Locating the pressure that yields a desired volume per atom for CaS (rock salt)

Using GPAW with PBE+D3, we search for the pressure that brings the volume per atom of CaS (rock salt) to 22.8 Å³ within 0.1 Å³. No setting other than 0, 1.5, 3 and 6 GPa can be sampled.

Starting from 6 GPa, the calculation gives 21.0 Å³. 3 GPa is chosen next because the value is too low and pressure lowers the volume per atom. This run gives 21.8 Å³. Drawing a straight line through the last two results points to about -0.7 GPa. The run at 0 GPa, closest to this, gives 22.8 Å³. No further adjustment is required, as this result meets the tolerance.